Finding the biaxial strain in its plane that gives WTe2 (single layer) the right ionisation energy

At what biaxial strain in its plane does WTe2 (single layer) arrive at an ionisation energy of 4.898 eV, give or take 0.004 eV? The search below answers this with r2SCAN calculations in VASP. Because runs can only be performed at -1, -0.5, 0, +0.5 and +1 %, the question comes down to choosing among these settings.

A first calculation at 0 % yields 4.872 eV.

The result lies below the target. To find out which way to go, a second run is made at +0.5 %, and it gives 4.896 eV. This result is close enough to the target of 4.898 eV, and the search stops.